The aim here is to find the strain along [001] under uniaxial stress at which Al5GaN6 (Cm) has a minimum direct gap of 4.15 eV, within 0.01 eV. The minimum direct gap was calculated with SCAN in VASP 6.6.1. The crystal structures used here had been relaxed beforehand with PBE. The setting can take only the values -1, 0, +1 and +2 %, and no other values were available for the calculations.

The search begins at 0 %, with a result of 4.12 eV. The value is below the target. Since one run alone cannot tell us which way to go, we tried +1 % next and obtained 4.07 eV. A straight line through the last two runs reaches the target at about −0.6 %. The nearest available setting is −1 %, which gives 4.15 eV. The result falls within the tolerance, which completes the search after three runs.